**Matching a required ionisation energy among films that contain silicon**

Goal: an ionisation energy of 4.741 eV, within 0.100 eV, among 10 films that contain silicon. Candidates are run singly with LDA in SIESTA 5.4.2. The calculations used structures previously relaxed with PBEsol. Earlier calculations provide the following band gaps for the candidates.

```
candidate,crystal structure,film,band gap (eV)
Si7S2O12(0001),–,"13 Å, S at the surface",2.8
HfSiO4(110),I4_1/amd,7.0 Å,4.1
MgSiO3(100),C2/m,15.5 Å,3.1
Si2GeSn(11-20),P3m1,"4.1 Å, H-capped",2.8
CaMg3Si2(111),–,"15 Å, Ca at the surface",0.5
CsKSiF6(110),F-43m,6.1 Å,7.1
MgSiN2(110),–,"10 Å, Mg at the surface",2.7
SiGe3(10-11),R-3m,"6.8 Å, H-capped",1.3
Si2Ge(11-20),P-3m1,"5.8 Å, H-capped",1.4
ZnSiN2(11-20),R3m,9.2 Å,1.3
```

For films that contain silicon, earlier results link a larger band gap to a higher ionisation energy in most cases. This trend guides which candidate comes next. Si2GeSn(11-20) is calculated first and gives 5.561 eV. To bring the value down, MgSiN2(110) (band gap 2.7 eV, so smaller) is tried: 5.447 eV. The value is too high. Si2Ge(11-20), whose band gap is smaller at 1.4 eV, gives 4.828 eV. With this result inside the tolerance, this crystal is the answer. The search ends.